Calculations with PET-MAD-S 1.6 in UPET are used to find the strain along [0001] under uniaxial stress at which CaMg2Bi2 (P-3m1) has a maximum zone-centre phonon frequency without LO shift of 230.09 cm⁻¹, to within 0.50 cm⁻¹. Calculations are available for -1.5, 0, +1.5 and +3 % only.

Starting at +3 %, a value of 223.31 cm⁻¹ is obtained. The first run was made at the extreme setting and gave a value that is too low, so only settings on one side remain. The next run, at +1.5 %, gives 226.73 cm⁻¹. Linear estimation from the last two results gives about 0.0 %. At 0 %, the nearest setting available, 230.15 cm⁻¹ is obtained. With this, the tolerance is satisfied. In total, three runs were made.